Calculations with SIESTA, using PBEsol, are employed to determine the pressure at which the density of Sc2AlIn3N6 (P1) equals 5.380 g/cm³ to within 0.010 g/cm³. Calculations are, however, available only at 0, 2.5, 5 and 7.5 GPa, so the answer must be drawn from these settings alone.

At 0 GPa, the calculation yields 5.293 g/cm³. Because pressure raises the density, a value that is too low indicates which side of the range to explore. The next run, at 5 GPa, yields 5.469 g/cm³.

A linear estimate from the last two points places the target near 2.5 GPa, so the next run is at 2.5 GPa, the closest setting available. It gives 5.382 g/cm³. This agrees with the target of 5.380 g/cm³ to within the tolerance, and the search ends after three runs.